## Bulk modulus across crystals that contain hafnium: search for a target value

Using UPET with PET-OMat-S, candidates from 10 crystals that contain hafnium are calculated one by one until one has a bulk modulus of 110.6 GPa within 6.0 GPa. Each candidate's formation energy, known from earlier calculations, is shown in the table.

| candidate | formation energy (eV/atom) |
|---|---|
| HfTi4CN4 (R3m) | -1.6109 |
| YHfN2 (P4/mmm) | -1.7563 |
| HfTiSnN3 (I4mm) | -0.8321 |
| HfTaVN3 (P3m1) | -1.2471 |
| Hf3VN4 (Pm-3m) | -1.6018 |
| HfV2 (cubic Laves) | 0.0224 |
| HfTaSi2 (R-3m) | -0.3236 |
| HfZn2 (cubic Laves) | -0.2250 |
| HfTi3C4 (C2/m) | -0.8655 |
| HfNiGe (half-Heusler) | -0.7380 |

For crystals that contain hafnium, a higher formation energy has mostly gone with a lower bulk modulus in earlier results. The choice is guided by that. With HfTiSnN3 as the starting point, the result is 149.5 GPa. With the value too high, HfZn2 is tried next for its higher formation energy of -0.2250 eV/atom. Result: 110.3 GPa. This crystal is the one sought, matching 110.6 GPa. The search ends after two runs.